# MnIr (C2/m): tuning the maximum atomic spin moment through the biaxial strain in the (001) plane

The target is a maximum atomic spin moment of 2.36 μB for MnIr (C2/m), with a tolerance of 0.02 μB. The setting to be varied is the biaxial strain in the (001) plane. All runs use PBEsol in Quantum ESPRESSO. Only the settings -1.5, -0.75, 0, +0.75 and +1.5 % can be computed. Values between them are not available.

The first run, at 0 %, gives 2.61 μB. The value is too high, but one run gives no direction. A further run at -0.75 % is needed. It yields 2.48 μB.

On a linear estimate, the target lies at about -1.44 %. The nearest setting we can use is -1.5 %. There the value is 2.37 μB. The result is close enough to 2.36 μB. The search is complete after three runs.